Which biaxial strain in the (0001) plane gives Si2GeC (P6_3mc) a volume per atom of 16.76 Å³? A deviation of up to 0.06 Å³ is accepted. The volume per atom is calculated with PBE in GPAW. Runs are possible only at 0, +1.5, +3 and +4.5 %.

At 0 %, the result is 15.60 Å³.

Current value: too low. Because stretching a crystal usually gives it more volume, we move to +3 %. Result: 16.38 Å³.

A straight line through the last two runs reaches the target near +4.5 %. The nearest available setting is +4.5 %, which gives 16.79 Å³.

The target is 16.76 Å³, and this result lies within the tolerance. We stop here.